Determination of the biaxial strain in its plane at which WMoTe4 (single layer) attains a prescribed electron affinity

For WMoTe4 (single layer), the biaxial strain in its plane is sought at which an electron affinity of 3.750 eV is obtained, with a tolerance of 0.010 eV. All runs were carried out with RPBE in PySCF 2.15.1. Structural relaxation was carried out with PBEsol before the calculations reported here. Runs are possible at 0, +0.5, +1 and +2 % only, and no other settings were considered.

The first calculation, at +1 %, gives 3.629 eV.

The result falls short of the target. The direction of change cannot be inferred from one run alone, so a second run is made at 0 %. It gives 3.509 eV.

A linear estimate from the last two runs places the target at about +2.01 %. The calculation is therefore performed at +2 %, the closest available setting, and yields 3.756 eV.

This is within the tolerance of the target, 3.750 eV, and the search was ended after three runs.

For reference, the full sequence of runs is provided in the table that follows.

| strain (%) | electron affinity (eV) |
|---|---|
| 1 | 3.629 |
| 0 | 3.509 |
| 2 | 3.756 |